## Finding the right maximum zone-centre phonon frequency without LO shift among crystals of four elements

Among 14 crystals of four elements, is there one whose maximum zone-centre phonon frequency without LO shift comes to 1336.4 cm⁻¹, within 30.0 cm⁻¹? The maximum zone-centre phonon frequency without LO shift of each candidate is worked out in turn, using MACE-MPA-0+D3(BJ) in MACE 0.3.16.

The candidates and their known values of mean atomic mass are these:

| candidate | structure | mean atomic mass (u) |
|---|---|---|
| SiPbAsP | R3m | 85.30 |
| CaTaNbO6 | F-43m | 45.55 |
| Mg4ZrTiO8 | C2/m | 26.02 |
| ZnGa6SiN8 | Pm | 38.99 |
| AlB3P2N2 | Pmm2 | 18.67 |
| Ga2Tl2TeSe3 | P3m1 | 114.09 |
| LiAlCd2Te4 | I-42m | 96.14 |
| Ba2TaBiO6 | Amm2 | 76.06 |
| YAl2BiO6 | I-42m | 44.78 |
| ZrHfSeO3 | Pmm2 | 66.11 |
| BaCaSn2O6 | P4/mmm | 51.08 |
| Mg2CdSeS2 | Cmc2_1 | 50.69 |
| Li2SnTeO6 | R3 | 35.62 |
| HfZn2SnO6 | R3 | 52.40 |

The choice is guided by what earlier results show for crystals of four elements: those with a higher mean atomic mass mostly have a lower maximum zone-centre phonon frequency without LO shift.

The first candidate is Mg4ZrTiO8, with a maximum zone-centre phonon frequency without LO shift of 674.7 cm⁻¹.

The last result is too low. Going to a lower mean atomic mass means AlB3P2N2, with 18.67 u, and its result is 1325.0 cm⁻¹.

That settles it: this is the crystal that meets the target of 1336.4 cm⁻¹.